LaNi5 (P6/mmm): finding the biaxial strain in the (11-20) plane that gives a wanted volume per atom

This entry tracks a search for the biaxial strain in the (11-20) plane that brings the volume per atom of LaNi5 (P6/mmm) to 13.441 Å³, within 0.030 Å³, using PBEsol calculations in VASP 6.6.1. Calculations are available only at the following settings: -1.5, 0, +1.5 and +3 %.

Starting from +1.5 %, the first result is 13.871 Å³. The value so far is too high. Since stretching a crystal usually gives it more volume, the next setting to try is -1.5 %, which gives 13.456 Å³. With 13.456 Å³ at -1.5 %, the target of 13.441 Å³ is met. In total the search used two runs.